### Screening crystals that contain indium for a chosen value of maximum atomic spin moment

We search 10 crystals that contain indium for a maximum atomic spin moment of 0.86 μB, within 0.10 μB, calculating one candidate at a time with PW91 in FLEUR. The calculations use crystal structures that had already been relaxed with another method, PBE. Each candidate has already had its density of states near the Fermi level calculated, and these earlier results are summarised below.

| candidate | structure | DOS within 0.2 eV of the Fermi level (states/eV per atom) |
|---|---|---|
| Mn3InC | Pm-3m | 1.10 |
| CrInCN | P4/mmm | 0.50 |
| InCo4Ge | P-6m2 | 1.75 |
| InFePd6 | P4/mmm | 0.72 |
| InFe3 | Cu3Au type | 0.51 |
| InCo2Cu | P3m1 | 0.84 |
| InNi3 | Cu3Au type | 1.06 |
| InCoNi | P6_3/mmc | 1.25 |
| In2Fe3 | R-3m | 0.93 |
| MnInNi2 | Heusler | 0.69 |

Since earlier results for crystals that contain indium show that a higher density of states near the Fermi level mostly comes with a smaller maximum atomic spin moment, we choose the next candidate with this in mind. CrInCN is calculated first, and its maximum atomic spin moment is 2.69 μB. The value is too high. A higher density of states near the Fermi level should help, so we take Mn3InC, whose density of states near the Fermi level is 1.10 states/eV per atom, and obtain 1.88 μB. Since the result is above the target, we turn to a crystal with a higher density of states near the Fermi level, namely InCoNi (1.25 states/eV per atom). It gives 0.81 μB. We have therefore found the crystal in question and can stop here.